The volume per atom of TiTaMo6 (P4/mmm) as a function of the pressure

The question is at which pressure the volume per atom of TiTaMo6 (P4/mmm) reaches 15.86 Å³, to within 0.02 Å³. Calculations with VASP 6.6.1 at the rSCAN level are used to answer it. Calculations are, however, available only at 0, 1.5, 3 and 6 GPa, so the answer must be drawn from these settings alone.

At 6 GPa, the calculation yields 15.49 Å³. Because pressure lowers the volume per atom, a value that is too low indicates which side of the range to explore. The next run, at 1.5 GPa, yields 15.76 Å³. Taking the last two results to lie on a straight line gives an estimate of about −0.2 GPa, and the run is made at the nearest available setting, 0 GPa. It gives 15.85 Å³. This agrees with the target of 15.86 Å³ to within the tolerance, and the search ends after three runs.